Which biaxial strain in the (001) plane gives the target density for In4SbAs3 (Amm2)

The target was a density of 5.615 g/cm³ for In4SbAs3 (Amm2), with a tolerance of 0.010 g/cm³, and the setting to find was the biaxial strain in the (001) plane. All runs used PBEsol in VASP. Runs were possible at -4.5, -3, -1.5 and 0 % and at no other settings.

My first run was at -1.5 %. It gave 5.687 g/cm³. Since stretching a crystal usually lowers its density and the current value was too high, the next run went to 0 %. That run gave 5.609 g/cm³. That was within the tolerance of the target, so the search stopped there.